Matching a desired surface energy within films with (11-20) faces

From a pool of 9 films with (11-20) faces, one candidate at a time is calculated with PET-MAD-S 1.6 in UPET 0.3.1, with the goal of finding a surface energy of 0.60 J/m² to within 0.05 J/m². Earlier calculations provide the mean nearest-neighbour distance for every candidate, as summarised in the following table.

```
candidate	crystal structure	film	mean nearest-neighbour distance (Å)
Al2InN3(11-20)	P3m1	8.1 Å	1.885
MgGeN2(11-20)	P3m1	4.8 Å	1.844
Li4CdP2(11-20)	R-3m	4.4 Å	2.393
CdHgTeSe(11-20)	R3m	9.1 Å	2.669
Ga2AsP(11-20)	R3m	3.9 Å	2.330
NaS(11-20)	P6_3/mmc	11.2 Å	2.471
ZrBeB(11-20)	P-6m2	5.1 Å	2.082
Al4PN3(11-20)	P3m1	6.5 Å	1.880
Si4GeC(11-20)	P3m1	5.5 Å	2.101
```

In the case of films with (11-20) faces, earlier work shows that a larger mean nearest-neighbour distance is largely associated with a lower surface energy, and the search is steered accordingly.

We begin with MgGeN2(11-20), for which the surface energy is 1.45 J/m². As this exceeds the target, a crystal with a larger mean nearest-neighbour distance is chosen next: Si4GeC(11-20), with 2.101 Å, which gives 1.22 J/m². Since the result lies above the target, the next candidate should have a larger mean nearest-neighbour distance. The choice is Ga2AsP(11-20) (2.330 Å), giving 0.61 J/m². The target is reproduced within the tolerance, and this crystal is accordingly selected.